Here I looked for the pressure that gives Pd (fcc) a product of resistivity and mean free path of 3.943 ×10⁻¹⁶ Ω m², allowing a deviation of 0.010 ×10⁻¹⁶ Ω m². All runs used PBE in FLEUR. The structures were not relaxed with the same method. That step had been done with PBEsol beforehand. One thing to be aware of is that the setting cannot be varied freely. Runs are possible at 0, 5, 10, 15 and 20 GPa and at no other values.

The first run, at 15 GPa, gives 3.912 ×10⁻¹⁶ Ω m². The value is too low, but a single run cannot show which way the setting should change. A second run at 20 GPa gives 3.848 ×10⁻¹⁶ Ω m². Moving this way made things worse. Going back to the other side, at 10 GPa, gives 3.981 ×10⁻¹⁶ Ω m². Neither 10 GPa nor 15 GPa gives a value within the tolerance, although the target of 3.943 ×10⁻¹⁶ Ω m² lies between their results and they are adjacent settings. The closest is 15 GPa, with 3.912 ×10⁻¹⁶ Ω m². A linear estimate places the target at about 12.8 GPa.